Looking for the biaxial strain in the (0001) plane that gives Ti2TaNbN4 (R3m) a volume per atom of 10.06 Å³ (within 0.02 Å³). Using r2SCAN in VASP. We can compute at -1.6, -0.8, 0, +0.8 and +1.6 % and at no other settings.

Run 1, at 0 %, gives 10.14 Å³.
Value too high at this point. Stretching a crystal usually gives it more volume, so we try -1.6 % next. The run gives 9.98 Å³.
From a straight line through the last two results: about -0.80 %. Nearest setting, -0.8 %, gives 10.06 Å³.
Close enough to 10.06 Å³. Search done after three runs.